A survey of crystals of space group I-42m for a chosen formation energy

To find which of 13 crystals of space group I-42m reaches a formation energy of -2.67 eV/atom within 0.10 eV/atom, the candidates are calculated one after another with SevenNet 0.13.0 at the SevenNet-l3i5 level.

For each of the candidates, the mean nearest-neighbour distance has already been calculated in earlier work, and these values are collected in the table below.

| candidate | mean nearest-neighbour distance (Å) |
|---|---|
| KNa2AsO4 | 2.016 |
| SrCaHf2O6 | 2.175 |
| Zr3HfO8 | 2.076 |
| Cu2HgSnSe4 | 2.499 |
| LiLaSn2O6 | 2.150 |
| La4Mn3FeSi4 | 2.600 |
| Ag2AuAsO4 | 2.007 |
| KLaSn2O6 | 2.192 |
| SrFePb2S6 | 2.508 |
| AlIn3P4 | 2.470 |
| CdCu2SnS4 | 2.375 |
| ScZr2AgO6 | 2.176 |
| FeCu2SnSe4 | 2.450 |

For crystals of space group I-42m, earlier results show that the mean nearest-neighbour distance and the formation energy mostly rise together, with a larger mean nearest-neighbour distance usually coinciding with a higher formation energy, and the search made use of this. The first candidate is SrCaHf2O6, whose formation energy comes out as -3.37 eV/atom. Since the target is undershot, the next candidate is KLaSn2O6, whose mean nearest-neighbour distance is larger at 2.192 Å, and it returns -2.09 eV/atom. Because the last value is too high, ScZr2AgO6 is chosen next for its smaller mean nearest-neighbour distance of 2.176 Å, yielding -2.68 eV/atom. This crystal is therefore the one that was sought, and the search ended there.